The question addressed here is which biaxial strain in the (111) plane brings the minimum direct gap of AlF3 (ReO3 type) to 13.17 eV, to within 0.03 eV, and it is answered by a series of G0W0@PBEsol calculations with VASP. The geometries entering the calculations had been obtained earlier by relaxation with PBEsol. Runs are available at -0.75, 0, +0.75 and +1.5 % and at no other setting.

The search opens with a run at 0 %, which gives 13.36 eV. The first value is above the target, and to learn which direction to take, we perform a second run at −0.75 %, where the result is 13.40 eV. Because the change took the value further from the target, the search turns to +0.75 %, on the other side, which yields 13.25 eV. A linear estimate based on the two latest runs puts the target near +1.55 %. Running at +1.5 %, the nearest available setting, we obtain 13.11 eV. Since +0.75 % and +1.5 % are adjacent settings whose results bracket the target of 13.17 eV, and neither result falls within the tolerance, the search closes without success. The best available choice is +1.5 %, at 13.11 eV, and the straight line joining the two results meets the target at about +1.18 %.